### Picking out one of the films that contain platinum by its surface energy

Here we search 12 films that contain platinum for one whose surface energy comes to 2.00 J/m² within 0.06 J/m². Calculations with EAM in LAMMPS are run for one candidate at a time.

Before starting, it helps to look at the mean nearest-neighbour distance of the candidates, which earlier calculations have already provided.

```
candidate	crystal structure	film	mean nearest-neighbour distance (Å)
Cu4Ag3Pt(11-20)	R3m	5.4 Å	2.5691
AuPt(110)	P4/mmm	5.9 Å	2.7771
Ag2Pt3(001)	C2/m	4.5 Å	2.6986
Au5Pt(100)	C2/m	7.1 Å	2.7907
FeCoNiPt(110)	Pmm2	4.2 Å	2.4946
Fe2PdPt(110)	Pmmm	8.7 Å	2.5425
Pd2Pt7(0001)	P-31m	20.3 Å	2.7325
AlPt(110)	P4/mmm	6.8 Å	2.6541
Ni4Pt(100)	C2/m	3.6 Å	2.4622
Ni2Pt(10-11)	P-3m1	10.7 Å	2.4749
FePt(110)	P4/mmm	11.4 Å	2.5900
PdPt(110)	P4/mmm	5.8 Å	2.6718
```

Among films that contain platinum, earlier results show that the surface energy is mostly lower when the mean nearest-neighbour distance is larger. This guided which candidate we tried. We start with AlPt(110). Its surface energy is 1.51 J/m². That is too low. The next candidate should have a smaller mean nearest-neighbour distance, so we choose Cu4Ag3Pt(11-20), with 2.5691 Å, and obtain 1.49 J/m². With Cu4Ag3Pt(11-20), the value went the wrong way, contrary to what the rule of thumb suggests. Evidently the mean nearest-neighbour distance alone does not decide the outcome. We carry on. Since we are below the target, we look for a smaller mean nearest-neighbour distance. For Ni2Pt(10-11) it is 2.4749 Å, and the result is 2.36 J/m². Drawing a straight line through the last two results, we expect the target near a mean nearest-neighbour distance of 2.5139 Å. The closest remaining candidate is FeCoNiPt(110) (2.4946 Å), which yields 2.25 J/m². The result is above the target. Following the rule of thumb, we turn to a larger mean nearest-neighbour distance and try Fe2PdPt(110) (2.5425 Å), which gives 2.00 J/m². That matches the target of 2.00 J/m², and so this crystal is the one sought. The search took five runs in total.